At which strain along [110] under uniaxial stress does the volume per atom of Ba2ZrTiO6 (P4/mmm) reach 13.36 Å³, within 0.01 Å³? Calculations with PET-OMAD-S in UPET answer this. Calculations are available only at -3, -2, -1 and 0 %.

At -2 %, the first run gives 13.43 Å³. -3 % comes next and gives 13.36 Å³. It was chosen because the value so far is too high and stretching a crystal usually gives it more volume. This meets the target of 13.36 Å³ within the tolerance after two runs.